At what pressure does LiGaSiO4 (C2/m) have a minimum direct gap of 4.4 eV, within 0.1 eV? Calculations with r2SCAN in GPAW 26.7.0 answer this. All structures were first relaxed with PBEsol. Runs exist for 0, 4, 8 and 12 GPa only.

The search begins at 12 GPa, with a result of 5.1 eV. Too high a value at the very first setting, which lies at one end of the range, leaves settings on one side only. Of these, 8 GPa is tried next and gives 4.8 eV. The last two runs, joined by a straight line, point to roughly 2.7 GPa. 4 GPa is the closest setting available and yields 4.6 eV. Drawing a straight line through the two latest results puts the target near 0.0 GPa. At 0 GPa, the nearest setting, the result is 4.3 eV. That result meets the target of 4.4 eV within the tolerance, so no further runs are needed.